Goal: find the share of H replaced by F at which the mean nearest-neighbour distance of TiH2 (fluorite) reaches 2.0764 Å, within 0.0200 Å. We run PBEsol calculations in VASP. The setup allows runs at 0, 12.5, 62.5, 87.5 and 100 % and at no other settings.

At 87.5 % the calculation returns 2.1654 Å. Above target, direction unknown. Second run at 12.5 %: 1.9128 Å.

The linear estimate from the last two runs points to 61 %. We run at 62.5 %, the closest setting we have, and get 2.0640 Å. The run at 62.5 % gives 2.0640 Å, which meets the target of 2.0764 Å. The search takes three runs.

All runs so far appear here in order:

```
share replaced (%)  mean nearest-neighbour distance (Å)
87.5                                             2.1654
12.5                                             1.9128
62.5                                             2.0640
```